A target minimum direct gap among crystals that contain niobium

Goal: a minimum direct gap of 1.97 eV, within 0.07 eV, among 8 crystals that contain niobium. Method: vdW-DF2 in SIESTA 5.4.2, applied to one candidate after another. Before these calculations, all structures had been relaxed with PBE.

The mean atomic mass is available for all candidates:

| candidate | structure | mean atomic mass (u) |
|---|---|---|
| LaNbO4 | P-4m2 | 49.3 |
| LiNbO3 | R3c | 29.6 |
| YNbO4 | P-4m2 | 41.0 |
| LuNbO4 | P-4m2 | 55.3 |
| LiNbO3 | R-3 | 29.6 |
| SrLi2Nb2O7 | Cmcm | 33.3 |
| Ba2NbInO6 | P4/mmm | 57.8 |
| ScNbO4 | P-4m2 | 33.6 |

Earlier results on crystals that contain niobium help here. Where the mean atomic mass is higher, the minimum direct gap is mostly smaller. The next candidate is chosen on this basis. We calculate LiNbO3 (R-3) first. Its minimum direct gap is 3.87 eV. Too high. The next choice is LuNbO4, whose mean atomic mass is higher, at 55.3 u. Its result is 1.95 eV. This is the crystal we were looking for. Its result matches the target, 1.97 eV.